A search of crystals of three elements for a given Debye temperature

Which of the 12 crystals of three elements has a Debye temperature of 441.40 K? A result within 8.00 K is accepted, and the Debye temperature is obtained for each candidate separately from PBEsol calculations in the unnamed code.

Earlier calculations give the mean nearest-neighbour distance of the candidates, which is tabulated below.

<table>
<tr><th>candidate</th><th>structure</th><th>mean nearest-neighbour distance (Å)</th></tr>
<tr><td>YMnAl</td><td>P4/nmm</td><td>2.6674</td></tr>
<tr><td>MnAl2Ir</td><td>P4/mmm</td><td>2.5570</td></tr>
<tr><td>TiNbCu2</td><td>Pmmm</td><td>2.6511</td></tr>
<tr><td>AlFeO3</td><td>R32</td><td>1.9049</td></tr>
<tr><td>Zn6Se5S</td><td>R3</td><td>2.3899</td></tr>
<tr><td>La2InSi</td><td>Amm2</td><td>2.9603</td></tr>
<tr><td>GdGaO3</td><td>R3c</td><td>2.0119</td></tr>
<tr><td>Al3PtRu2</td><td>P4/mmm</td><td>2.5619</td></tr>
<tr><td>NiIrSi2</td><td>Pmc2_1</td><td>2.3244</td></tr>
<tr><td>Si5Ge6Sn</td><td>C2</td><td>2.4124</td></tr>
<tr><td>Al4AsP3</td><td>Cm</td><td>2.3762</td></tr>
<tr><td>YTiGa</td><td>P4/nmm</td><td>2.8163</td></tr>
</table>

Earlier results for crystals of three elements show a tendency for a larger mean nearest-neighbour distance to go with a lower Debye temperature, and this tendency guides the search.

1. NiIrSi2 is calculated first. The result is 401.64 K.
2. Since the result falls short of the target, the next candidate should have a smaller mean nearest-neighbour distance. GdGaO3 is chosen (2.0119 Å), and 441.19 K is obtained.

This result is within the tolerance of the target, so the search among the crystals is complete.